The aim here is to find the share of Pt replaced by Pd that gives Pt3SeS5 (single layer) a band gap of 1.34 eV, within 0.03 eV. I ran the calculations with r2SCAN in GPAW. I took the crystal structures as relaxed with PBEsol and did not relax them again. The available settings are 0, 33.3, 66.7 and 100 %. No runs are possible between or beyond these values.

The search began at 0 %, with a result of 1.95 eV. Starting from the extreme setting gave a result above the target, so there was only one direction left to go. I moved to 33.3 %, and the result was 1.62 eV. A straight line through the last two runs reaches the target at about 62 %. The nearest setting available is 66.7 %, and it gave 1.49 eV. Since the last step helped but fell short, I moved on to 100 %, which gave 1.35 eV. Since this lies within the tolerance, no further runs were needed. The search took four runs in total.